I am looking for a crystal among 15 crystals of space group Pm that contain nitrogen whose band gap is 1.23 eV, within 0.08 eV. Each candidate is calculated in turn with PBE in GPAW.

The mean atomic mass of each candidate is already known and is listed below.

| candidate | mean atomic mass (u) |
|---|---|
| V3Bi3N8 | 63.70 |
| Ta3B3N8 | 49.10 |
| AlGa5Sb3N3 | 65.24 |
| Zr3HfSi2N8 | 44.31 |
| ZrSi2GeSn2N8 | 40.68 |
| V3B3N8 | 21.24 |
| HfGe5N8 | 46.69 |
| SiGeSnN4 | 39.35 |
| HfGe2N4 | 54.25 |
| Y3Sc2In3N8 | 50.82 |
| HfSn2N4 | 67.42 |
| GaInAsN | 68.37 |
| Si3GeSnPbN8 | 42.49 |
| ZrSiGeN4 | 35.42 |
| HfSi2N4 | 41.53 |

Among crystals of space group Pm that contain nitrogen, the mean atomic mass and the band gap have mostly moved in opposite directions in earlier results: where the mean atomic mass is higher, the band gap is usually smaller. The search uses this as a guide.

1. The first candidate is AlGa5Sb3N3, and its band gap comes out as 0.00 eV.
2. Since the value is too low, a lower mean atomic mass is needed. HfSi2N4 has 41.53 u and gives 2.40 eV.
3. The last two results, on a straight line, call for a mean atomic mass near 53.09 u. HfGe2N4 comes closest with 54.25 u and gives 1.19 eV.

This is the crystal that was looked for, so the search ends here.